**Search among films with (100) faces for a target band gap**

Target: a band gap of 1.90 eV, within 0.08 eV. Candidates: 14 films with (100) faces. Each is calculated with PBEsol in VASP 6.6.1, one at a time. Earlier calculations provide the mean nearest-neighbour distance for all candidates. They are listed here.

```
candidate        crystal structure                    film  mean nearest-neighbour distance (Å)
La2Si3N4O3(100)            P-42_1m                  11.7 Å                                 1.77
MgCd4Se4S(100)                Imm2                   8.5 Å                                 2.54
AlPt3Si2(100)                    –  8 Å, Al at the surface                                 2.41
Ta2O5(100)                    Pmmn                   7.7 Å                                 1.90
BaMgSi(100)                 P4/nmm                   9.2 Å                                 2.90
Zn5Se4S(100)                 I-4m2                   7.9 Å                                 2.36
Ag2Se(100)                    Cmcm                   4.6 Å                                 2.48
BaCdAsF(100)                P4/nmm                   4.4 Å                                 2.57
MgCuS2(100)                   C2/m                  10.0 Å                                 2.35
TiO2(100)                     C2/m                  11.6 Å                                 1.84
Ga3As2P(100)                  Imm2                   5.9 Å                                 2.38
MgAg3(100)                       –  8 Å, Mg at the surface                                 2.84
NiPdPt3(100)                     –  8 Å, Ni at the surface                                 2.58
ZrCo2Si2(100)               I4/mmm                   5.6 Å                                 2.32
```

Among films with (100) faces, earlier results link a larger mean nearest-neighbour distance to a smaller band gap in most cases. We use this to choose.

The search begins with BaMgSi(100). The calculated band gap is 0.00 eV. This is too low. A crystal with a smaller mean nearest-neighbour distance is next: ZrCo2Si2(100), with 2.32 Å. It gives 0.00 eV. The result falls short of the target. We move to La2Si3N4O3(100), with a smaller mean nearest-neighbour distance of 1.77 Å, and get 1.89 eV. La2Si3N4O3(100) satisfies the target with 1.89 eV. The search ends after three runs.